We are looking for a crystal among 9 crystals that contain cadmium with a density of 4.49 g/cm³, give or take 0.04 g/cm³. Each candidate is calculated in turn with LAK in VASP 6.6.1. The mean atomic mass is already known for every candidate, as listed below.

| candidate | structure | mean atomic mass (u) |
|---|---|---|
| MgCdSe2 | P-4m2 | 73.7 |
| Cd2TeSe | P3m1 | 107.8 |
| Ti2CdN2 | P4mm | 47.2 |
| K2CdH4 | I4/mmm | 27.8 |
| CdHgTeSe | Pmm2 | 129.9 |
| CsCdBr3 | cubic perovskite | 97.0 |
| Cs2Cd2Br5Cl | I4/mmm | 92.6 |
| CdSe | zinc blende | 95.7 |
| Mg2Cd2TeSe3 | Cm | 79.7 |

In earlier results for crystals that contain cadmium, the crystals with a higher density were mostly the ones with a higher mean atomic mass, so we use the mean atomic mass to guide the search.

Starting with K2CdH4, we get 2.75 g/cm³. That is too low, so we pick a crystal with a higher mean atomic mass next: Mg2Cd2TeSe3, whose mean atomic mass is 79.7 u. It gives 4.39 g/cm³. Too low, so the next candidate should have a higher mean atomic mass. We take Cs2Cd2Br5Cl (92.6 u) and get 4.50 g/cm³. So this crystal matches within the tolerance, and the search stops here.